We search for the biaxial strain in the (111) plane at which the volume per atom of MnPtSn (half-Heusler) equals 19.805 Å³ within 0.020 Å³, using SevenNet-0 in SevenNet. Runs can only be done at -2, -1, 0, +1 and +2 %. Nothing in between is available.

At -1 %, the first calculation yields 19.951 Å³. We know that stretching a crystal usually gives it more volume. With the value so far too high, the next setting to try is -2 %. It gives 19.819 Å³. That is close enough to the target of 19.805 Å³, so the search stops here after two runs.